### Screening crystals of space group P3 for a wanted band gap

We are looking for a crystal among 11 crystals of space group P3 with a band gap of 2.666 eV, give or take 0.200 eV. Each candidate is calculated in turn with PBE in VASP.

We already have the mean atomic mass for each candidate, so we list it here:

\begin{tabular}{lr}
\hline
candidate & mean atomic mass (u) \\
\hline
Hf3WMo2N6 & 82.9 \\
ZrTiSi2O8 & 26.9 \\
ZrSiGe2O8 & 32.7 \\
Si2GeCO8 & 22.4 \\
Ge7Sn5 & 91.8 \\
SiGe2SnO8 & 35.0 \\
HfSi2GeO8 & 36.3 \\
Ba3Zn3AsPTeO14 & 46.3 \\
K3SO2 & 30.2 \\
Ta3NbV2N6 & 68.5 \\
SiGeSn2O8 & 38.8 \\
\hline
\end{tabular}

Among crystals of space group P3, a higher mean atomic mass has mostly gone together with a smaller band gap in earlier results, which helps guide the choice here.

1. The first candidate, Hf3WMo2N6, gives 0.000 eV.
2. To bring the value up, we choose a crystal with a lower mean atomic mass, namely Ba3Zn3AsPTeO14 (46.3 u). The result is 2.594 eV.

This crystal meets the target of 2.666 eV within the tolerance, and the search ends.